### Search over pressure for a target mean nearest-neighbour distance of GeO2 (P6_222)

We search for the pressure that brings the mean nearest-neighbour distance of GeO2 (P6_222) to 1.724 Å ± 0.001 Å, using PET-OMat-S+D3(BJ) in UPET. The accessible settings are limited to 0, 4, 8 and 12 GPa.

The search begins at 0 GPa, with a result of 1.746 Å. Because pressure usually brings the atoms closer together, a value that is too high points to 4 GPa as the next setting. That run gives 1.734 Å. By a linear estimate, the target lies at about 7.3 GPa. The next run uses 8 GPa, the nearest available, and gives 1.725 Å. This meets the target within the tolerance, which ends the search.

Below is a list of all runs, from first to last.

| pressure (GPa) | mean nearest-neighbour distance (Å) |
|---|---|
| 0 | 1.746 |
| 4 | 1.734 |
| 8 | 1.725 |